Calculations with PBE in VASP were used to find the thickness of a film with (001) faces at which the band gap of GeO2 (P4_12_12) came to 1.96 eV, to within 0.01 eV. Runs were available for 5.5, 7.3, 9.1 and 11 Å, and only for these.

At 9.1 Å, the starting point, the result was 1.89 eV.

The value was below the target. With one run only the direction was unknown, so 11 Å was tried next, giving 1.86 eV.

Going the other way, the next run at 7.3 Å gave 1.93 eV.

Moving in the same direction, the next run was at 5.5 Å, which gave 1.96 eV.

With this the target of 1.96 eV was met within the tolerance, and the search stopped.